Calculations with PBE in GPAW 26.7.0, one candidate at a time, are to find which of 14 crystals that contain titanium has a density of states near the Fermi level of 0.37 states/eV per atom within 0.02 states/eV per atom.

The table below lists the mean nearest-neighbour distance of every candidate, taken from earlier calculations.

```
candidate          mean nearest-neighbour distance (Å)
TiCrAlC (P-3m1)                                   2.19
Ti3NbSi4 (Pm)                                     2.50
Ti4AlInN2 (P-6m2)                                 2.30
TiN (NiAs type)                                   2.13
ZrTiC (R3m)                                       2.18
LiTiO2 (I4_1/amd)                                 2.04
Ti2Ta2NbC5 (C2/m)                                 2.18
TiNb2N3 (I4/mmm)                                  2.15
TiVW2Si4 (Pmm2)                                   2.56
Ti3Al2WC2 (P3m1)                                  2.29
Ti2AlAg (P4/mmm)                                  2.82
TiCoGe (P-62m)                                    2.47
TiNbN2 (I4_1/amd)                                 2.14
TiMnCo2 (Heusler)                                 2.53
```

For crystals that contain titanium, earlier results show that a larger mean nearest-neighbour distance mostly goes with a higher density of states near the Fermi level, and this guides the choice.

1. The search starts with TiMnCo2, which gives 0.49 states/eV per atom.
2. Since the result lies above the target, the next candidate should have a smaller mean nearest-neighbour distance. The choice is Ti3NbSi4 (2.50 Å), giving 0.49 states/eV per atom.
3. Since the result is too high, Ti4AlInN2 is taken next, with its smaller mean nearest-neighbour distance of 2.30 Å. It gives 0.50 states/eV per atom.
4. Contrary to the rule of thumb, Ti4AlInN2 lies further from the target, which shows that the mean nearest-neighbour distance does not decide alone. The search continues. Since the result is too high, ZrTiC is taken next, with its smaller mean nearest-neighbour distance of 2.18 Å. It gives 0.57 states/eV per atom.
5. For ZrTiC, the result departs from the target despite the rule of thumb. The mean nearest-neighbour distance is evidently not the only factor, and the search proceeds. Since the result lies above the target, the next candidate should have a smaller mean nearest-neighbour distance. The choice is TiN (2.13 Å), giving 0.37 states/eV per atom.

This crystal matches the target, and the search ends here.